Search among crystals of space group Pnma that contain oxygen for a given band gap

Among 13 crystals of space group Pnma that contain oxygen, a crystal with a band gap of 5.580 eV is sought, within a tolerance of 0.200 eV. Each candidate is calculated in turn, with PBEsol in SIESTA. The crystal structures were relaxed beforehand with PBE.

The mean atomic mass of each candidate, known beforehand, is given in the table below.

```
candidate  mean atomic mass (u)
SrSnO3                     50.9
TiO2                       26.6
AlHO2                      15.0
SrRuO3                     47.3
GaHO2                      25.7
PbZrO3                     69.3
YHO2                       30.5
KSrVO4                     34.5
ScHO2                      19.5
GeO2                       34.9
MgSiO3                     20.1
Ga2SiO5                    30.9
YTiO3                      37.0
```

Previous results for crystals of space group Pnma that contain oxygen point to an opposing tendency, namely that a higher mean atomic mass mostly accompanies a smaller band gap. This informs the choice. The first calculation, for KSrVO4, yielded 3.764 eV. The value lies below the target. The next calculation was for ScHO2, which has a lower mean atomic mass (19.5 u), and the result was 4.564 eV. As the value is too low, the search moved to a lower mean atomic mass, choosing AlHO2 (15.0 u). The calculation gave 5.457 eV. The result matches the target of 5.580 eV, so this is the crystal that was looked for. The search took three runs.